Problem: which of 12 crystals of three elements has a minimum direct gap of 1.0 eV, within 0.2 eV? The minimum direct gap is calculated with mTASK in VASP, one candidate at a time. All structures come from an earlier relaxation with HSE06+D3, a different method.

The table gives the known mean atomic mass of the candidates:

| candidate | structure | mean atomic mass (u) |
|---|---|---|
| AuCN | P6mm | 74 |
| SeCO | R3m | 36 |
| CuCN | P6mm | 30 |
| AgCN | P6mm | 45 |
| NbBr2O | C2 | 67 |
| TeCO | R3m | 52 |
| Bi2TeSe2 | R-3m | 141 |
| CSO | R3m | 20 |
| MgH6C2 | P2_1/c | 6 |
| Sb2TeSe2 | R-3m | 106 |
| Mg2Al2Se5 | P-3m1 | 55 |
| Mo2SeS3 | Pm | 61 |

Since earlier results for crystals of three elements mostly pair a higher mean atomic mass with a smaller minimum direct gap, this trend directs the search.

1. Candidate one, Mg2Al2Se5, has a minimum direct gap of 3.5 eV.
2. To bring the value down, Sb2TeSe2 is taken next, since its mean atomic mass is higher (106 u). The result is 1.1 eV.

The search therefore ends here, after two runs, with the crystal that reaches 1.0 eV.